Using VASP 6.6.1 with PBEsol, we search for the biaxial strain in the (001) plane that brings the in-plane stress of Ti4Si3Ge (P2/m) to 1.6 GPa within 0.3 GPa. The accessible settings are restricted to -1.6, -0.8, +0.8 and +1.6 %.

We start at −0.8 % and obtain −1.5 GPa. +1.6 % is chosen next because the value is too low and more stretching needs more tensile stress. This run gives 2.7 GPa. Linear estimation from the two latest runs gives about +0.97 %. The nearest available setting is +0.8 %, which returns 1.4 GPa. The result is close enough to the target of 1.6 GPa, so no further runs are needed.